Si3GeSn2 (I-4m2): adjusting pressure to reach a given minimum direct gap

Target: a minimum direct gap of 0.278 eV for Si3GeSn2 (I-4m2), to within 0.005 eV, by varying the pressure. Calculations were done with PBE in CP2K. We can carry out calculations at 0, 1, 2 and 3 GPa, and at no other settings.

We started at 0 GPa, which gives 0.199 eV. The opening run used the end setting and fell short. Only one side of the range is left to try, so the next run uses 2 GPa, giving 0.278 eV. That meets the tolerance, and the search finishes after two runs.